The question here is which of 10 sheets that contain sulfur has a minimum direct gap of 1.26 eV, within 0.04 eV. I calculated the minimum direct gap for one candidate at a time with PBEsol in VASP 6.6.1.

The table below lists the mean nearest-neighbour distance of each candidate, taken from earlier calculations.

\begin{tabular}{lr}
\hline
candidate & mean nearest-neighbour distance (Å) \\
\hline
Ga2Sb2Te3S3 & 2.4541 \\
NbS2Br2 & 2.3780 \\
Hf2TiSe3S3 & 2.4940 \\
NbS2I2 & 2.4673 \\
BiAsS3 & 2.4393 \\
BeAl2S4 & 2.2344 \\
CdBiS2Cl & 2.5024 \\
Zr4Se7S & 2.6155 \\
HfTiSe2S2 & 2.4878 \\
AlGaP2S6 & 2.1750 \\
\hline
\end{tabular}

Among sheets that contain sulfur, a larger mean nearest-neighbour distance has mostly gone with a smaller minimum direct gap in earlier results. This guided the choice of candidates.

1. I began with NbS2Br2, which gave 1.59 eV.
2. With the result too high, a larger mean nearest-neighbour distance was called for, and NbS2I2 (2.4673 Å) came next, giving 1.52 eV.
3. To bring the value down, I chose CdBiS2Cl, whose mean nearest-neighbour distance is larger at 2.5024 Å. Its result was 1.26 eV.

This crystal is the one that was sought, and the search ended after three runs.